The task: find one of 13 crystals of three elements whose quasiparticle mass enhancement is 1.434, within 0.070. We calculate candidates one by one with PBEsol+DMFT in w2dynamics 1.1.5 on the bands of Quantum ESPRESSO 7.5. Before these calculations we relax all structures with PBEsol. DMFT describes the paramagnet at 600 K. Here is the maximum lasting d-shell moment of each candidate, as known from earlier calculations.

| candidate | structure | max. lasting moment of a d shell (μB) |
|---|---|---|
| PdSnBr6 | R-3 | 0.32 |
| V2SiGe | Pmc2_1 | 0.61 |
| ZrTaV4 | I2_12_12_1 | 0.29 |
| MnCrB2 | I-4m2 | 1.04 |
| HfV3C4 | Pm-3m | 0.15 |
| Hf5NbC3 | P31m | 0.10 |
| CsFeSb | P4/nmm | 1.65 |
| GaRu3Ge2 | P6/mmm | 0.28 |
| Fe6Ge2C | P-62m | 1.52 |
| SrCuO2 | P4/mmm | 0.17 |
| Ti3FeS6 | R-3 | 0.45 |
| Mn3FeIr12 | Im-3m | 1.49 |
| CoIr2Ru | Cm | 0.57 |

For crystals of three elements, earlier results link the two properties: when the maximum lasting d-shell moment is larger, the quasiparticle mass enhancement is mostly larger. We choose candidates with this in mind.

Candidate one is PdSnBr6. The calculation gives 1.283. Below the target. Next comes Ti3FeS6, with a larger maximum lasting d-shell moment of 0.45 μB. It gives 1.322. This is too low. So we pick a crystal with a larger maximum lasting d-shell moment: CoIr2Ru, with 0.57 μB. It gives 1.478. This is within the tolerance of the target, and the search stops after three runs.